Which pressure brings the mean nearest-neighbour distance of InTe (rock salt) to 3.0796 Å within 0.0040 Å? AM05 runs in SIESTA decide it. Settings other than 0, 1, 2 and 4 GPa cannot be run.

First run at 4 GPa: 3.0245 Å. Value too low. Because pressure usually brings the atoms closer together, the search moves to 1 GPa. Result: 3.0773 Å. This lies within tolerance. No further runs are needed.